Question: which strain along [010] under uniaxial stress brings the density of AlGaSbP (Pmm2) to 4.26 g/cm³, within 0.01 g/cm³? We use TPSS calculations in VASP to find out. Only the settings -3.6, -2.4, -1.2 and 0 % can be used for the runs.

The first run is at 0 %. It gives 4.17 g/cm³. The current value is too low. Because stretching a crystal usually lowers its density, the next setting is -1.2 %. This run gives 4.19 g/cm³.

The step helped, but not enough. The next run is further on, at -2.4 %. It gives 4.22 g/cm³. A linear estimate from the last two runs gives about -4.0 %. The nearest setting available is -3.6 %. There we get 4.25 g/cm³. That meets the target of 4.26 g/cm³. No more runs are needed.